9 crystals that contain lead are candidates. Goal: maximum zone-centre phonon frequency without LO shift 102 cm⁻¹ within 20 cm⁻¹. The maximum zone-centre phonon frequency without LO shift of each is computed in turn with PBEsol in VASP. Candidates and their known mean atomic mass:

| candidate | structure | mean atomic mass (u) |
|---|---|---|
| Pb3Te2Se | I4/mmm | 159.3 |
| CaLiPb2 | F-43m | 115.4 |
| SiSn2PbO8 | Cmmm | 50.1 |
| NbPbO3 | cubic perovskite | 69.6 |
| CdPb3Te2Se2 | R3m | 143.4 |
| Pb3TeSe2 | P-3m1 | 151.2 |
| CdPbTe2 | P3m1 | 143.7 |
| Sr2SnPbO6 | I4/m | 59.7 |
| CdCu2Pb | Heusler | 111.7 |

The choice relies on earlier results for crystals that contain lead: where the mean atomic mass is higher, the maximum zone-centre phonon frequency without LO shift is mostly lower.

NbPbO3 is calculated first: 552 cm⁻¹. Above target. CdPb3Te2Se2, whose mean atomic mass is higher at 143.4 u, gives 141 cm⁻¹. The last two results, joined by a straight line, place the target near a mean atomic mass of 150.4 u. Pb3TeSe2, with 151.2 u, is closest of those left. Result: 142 cm⁻¹. Against the rule of thumb, Pb3TeSe2 lies further from the target. So mean atomic mass does not decide alone. The search goes on. A candidate with a higher mean atomic mass should bring the value down. The next one is Pb3Te2Se, whose mean atomic mass is 159.3 u, and it gives 112 cm⁻¹. This crystal satisfies the search for 102 cm⁻¹. Total: four runs.